We sought the biaxial strain in the (0001) plane at which the volume per atom of Li2TaNbO6 (R3) reaches 10.89 Å³, within 0.01 Å³, using PBEsol calculations in VASP 6.6.1. Runs are available at -1.5, -1, -0.5 and 0 % and at no other settings.

We began at 0 %, which yields 11.08 Å³.

The current value is too high. As stretching a crystal usually gives it more volume, the appropriate next setting is -1 %, and this yields 10.89 Å³.

This lies within the tolerance, and the search ends here.